Problem: find one of 9 crystals of space group Pna2_1 with a mean nearest-neighbour distance of 2.64 Å, allowing 0.02 Å. Calculations use PBE in Quantum ESPRESSO 7.5, one candidate at a time. Known values of the mean atomic mass for the candidates are as follows.

| candidate | mean atomic mass (u) |
|---|---|
| MgSiAs2 | 50.56 |
| ZnGeN2 | 41.51 |
| MgSiP2 | 28.58 |
| MgSiN2 | 20.10 |
| InAlN2 | 42.45 |
| Al2O3 | 20.39 |
| MgSiSb2 | 73.98 |
| LiP5 | 26.97 |
| ScInN2 | 46.95 |

Among crystals of space group Pna2_1, a higher mean atomic mass mostly goes with a larger mean nearest-neighbour distance, according to earlier results. The search uses this rule. For MgSiN2, the first candidate, the calculation gives 1.84 Å. The result falls short of the target. We therefore choose MgSiSb2, whose mean atomic mass is higher (73.98 u), and obtain 2.65 Å. The result meets the target of 2.64 Å, so this is the crystal that was looked for.